# Biaxial strain in the (110) plane needed for a target density of states near the Fermi level of Ir (fcc)

The question is at which biaxial strain in the (110) plane the density of states near the Fermi level of Ir (fcc) comes to 0.836 states/eV per atom, within 0.004 states/eV per atom. The runs use LDA in GPAW. Only the settings -3, -1.5, 0, +1.5 and +3 % can be computed.

First run at 0 %. Result: 0.869 states/eV per atom. Too high. With one run, the way to go is unclear. The second run, at +3 %, gives 0.955 states/eV per atom. The last two runs define a straight line. It meets the target near -1.2 %. The closest setting is -1.5 %, which gives 0.842 states/eV per atom. The value moved toward the target but did not reach it. So the run at -3 % goes further. It gives 0.833 states/eV per atom. This matches 0.836 states/eV per atom within the tolerance. The search stops after four runs.